Searching among crystals that contain nitrogen for a given refractive index

We look among 11 crystals that contain nitrogen for one with a refractive index of 2.30, within 0.03. The candidates are calculated one after the other with r2SCAN+D3(BJ)-ATM, using the unnamed plane-wave code.

Previous calculations provide the band gap of each candidate, and the table below gathers them together.

| candidate | structure | band gap (eV) |
|---|---|---|
| Zr3Ge3N8 | Imm2 | 1.157 |
| BN | zinc blende | 5.009 |
| CdCN2 | R-3m | 2.817 |
| Ti2N2O | I4/mmm | 0.986 |
| ZrTiN2O | I4mm | 1.369 |
| Sc4AlN5 | C2/m | 0.595 |
| AlCdNO | Pmc2_1 | 1.178 |
| GaN | wurtzite | 2.395 |
| ZrZnN2 | P3m1 | 2.485 |
| Zr3TiN4O2 | Amm2 | 1.579 |
| TiZnN2 | P3m1 | 1.344 |

The choice is guided by earlier results for crystals that contain nitrogen, in which those with a larger band gap mostly have a lower refractive index.

The first candidate is Zr3TiN4O2, whose refractive index comes out as 2.41.

That is too high, so the next candidate is a crystal with a larger band gap: GaN, whose band gap is 2.395 eV. It gives 2.32.

This crystal is therefore the one we were looking for, and no further candidates need checking.